The aim was to find the biaxial strain in the (001) plane that brings the effective hole mass of HfMoO5 (Pm) to 1.976 mₑ, within a tolerance of 0.008 mₑ, on the basis of PW91 calculations carried out in SIESTA. Structural relaxation preceded these calculations and was done with PBEsol. Runs can be carried out only at -1.5, -0.75, 0, +0.75 and +1.5 %, with no intermediate settings.

The first run, at 0 %, gives 1.960 mₑ. The result lies below the target. Because the direction of change is not yet known, a second run at +0.75 % was performed, which gives 1.999 mₑ. Between the neighbouring settings 0 % and +0.75 %, the result passes through the target of 1.976 mₑ, yet neither of them lies within the tolerance. The setting 0 % comes closest, giving 1.960 mₑ, and a straight line between the two results reaches the target at about +0.31 %.